For Ru (hcp), find the shear strain between [11-20] and [1-100] that gives a mean nearest-neighbour distance of 2.65 Å, within 0.01 Å. Method GFN1-xTB, program tblite. Runs are possible only at 0, +2.25, +4.5 and +6.75 %.

At 0 % the result is 2.69 Å.

Since the first run already sat at an end of the range and came out too high, the search can only move the other way. +4.5 % gives 2.67 Å.

Still short of the target. Continuing to +6.75 % gives 2.65 Å.

The target of 2.65 Å is met within tolerance, so the search stops here.